The question is at which pressure the minimum direct gap of BaHf2PbO6 (P4/mmm) reaches 3.74 eV, within 0.01 eV. I answered it with PBEsol calculations in VASP. Calculations can only be done at 0, 2.5, 5 and 7.5 GPa.

I started at 0 GPa, which gives 3.57 eV.

The first result, taken at the outermost setting, was under the target. The search can only move one way from there, so 2.5 GPa followed, giving 3.64 eV.

Linearly, the last two runs point to about 6.1 GPa. The nearest setting is 5 GPa, and the calculation there gives 3.69 eV.

A linear estimate from the last two points puts the target near 7.5 GPa. The closest setting that can be run is 7.5 GPa, and it gives 3.73 eV.

With this result inside the tolerance, the search is complete after four runs.